Task: find the biaxial strain in the (001) plane at which the density of Si2N2O (Cmc2_1) reaches 2.85 g/cm³, within 0.01 g/cm³. Calculations use PBEsol in VASP. We can run at -2.4, -1.6, -0.8 and 0 % and at no other setting.

At 0 %, the first calculation gives 2.77 g/cm³.

The last result was too low. The next step follows because stretching a crystal usually lowers its density. It is −1.6 %, which gives 2.85 g/cm³. That meets the target of 2.85 g/cm³ within the tolerance. No further runs are needed.